## Candidates among films that contain antimony for a set electron affinity

PBE calculations in SIESTA are run on 10 films that contain antimony, one at a time, until one shows an electron affinity of 3.39 eV within 0.03 eV. The geometries come from a prior relaxation with PBEsol. The band gap of every candidate is known from earlier calculations and listed below.

| candidate | crystal structure | film | band gap (eV) |
|---|---|---|---|
| In2SbAs(11-20) | R3m | 4.5 Å | 1.423 |
| In2SbP(11-20) | R3m | 8.8 Å | 1.082 |
| IrSbTe(100) | Pca2_1 | 12.8 Å | 0.205 |
| In3Sb2As(11-20) | P3m1 | 4.5 Å | 1.333 |
| GaInSbN(11-20) | R3m | 3.9 Å | 1.571 |
| Ga3In2SbAs4(010) | Cm | 8.4 Å | 1.073 |
| Ga5SbAs4(010) | Cm | 8.1 Å | 0.982 |
| AlGa2Sb2P(11-20) | P3m1 | 8.4 Å | 0.816 |
| GaInSb2(11-20) | P3m1 | 6.7 Å | 0.539 |
| AlSb(110) | zinc blende | 15.2 Å | 0.530 |

Earlier calculations on films that contain antimony show band gaps and electron affinities mostly moving in opposite directions: a larger band gap tends to come with a smaller electron affinity. The search relies on this. In2SbP(11-20) is calculated first and gives 3.63 eV. To bring the value down, the next choice has a larger band gap: In2SbAs(11-20), with 1.423 eV, giving 3.40 eV. With this result, the crystal fits the target of 3.39 eV, and no further candidates are needed. The search took two runs.